**A search among films that contain sulfur for a given electron affinity**

The goal was to identify which of 12 films that contain sulfur has an electron affinity of 2.9 eV to within 0.1 eV. For this purpose, the electron affinity was calculated with HSE06 in VASP, one candidate after another. Prior to these calculations, the crystal structures were relaxed with LDA. The candidates and their band gap, taken from earlier calculations, are summarised in the following table.

```
candidate        crystal structure                     film  band gap (eV)
Hg3TeS2(11-20)                P3m1                    8.5 Å            1.4
ZnS(10-10)                wurtzite                   16.2 Å            3.6
CdHgSeS(11-20)                P3m1                    6.3 Å            2.4
Cd2Pb3S5(001)                    –  15 Å, Cd at the surface            0.2
Mg4Se3S(11-20)                 R3m                    6.2 Å            3.7
KMo3S3(0001)                P6_3/m                    4.4 Å            0.8
CdS(001)                 rock salt                   16.2 Å            1.2
Cd2TeS(11-20)                 P3m1                    8.6 Å            2.5
GeS2(0001)                  P3_221                    9.2 Å            2.3
ScIn3Te2S2(100)                  –    8 Å, S at the surface            1.3
Ge5Te4S(010)                    Cm                    6.1 Å            0.7
Ga2S3(100)                    Imm2                    5.4 Å            3.0
```

For films that contain sulfur, a larger band gap has mostly been found alongside a smaller electron affinity in earlier results, which informed the order in which candidates were examined.

We began with CdS(001), for which the calculation yields 4.4 eV. As the value lies above the target, the search continued with Mg4Se3S(11-20), which has a larger band gap of 3.7 eV and gives 2.9 eV. With agreement within the tolerance, this crystal is the one sought, found after two runs.